### WMoS4 (P-6m2): matching a target lattice parameter a through the pressure

We searched for the pressure at which WMoS4 (P-6m2) had a lattice parameter a of 3.1461 Å, allowing a deviation of 0.0006 Å. All runs used PBE+D3(BJ) in GPAW. We restricted ourselves to 0, 0.5, 1 and 1.5 GPa, because no calculations could be carried out at any other setting.

We started at 1 GPa and got 3.1418 Å. At this point the value was too low. We knew that pressure usually shortens the lattice parameters, so we chose 0.5 GPa as the next setting, on the side that this pointed to. It gave 3.1461 Å. That was close enough, and the search ended here.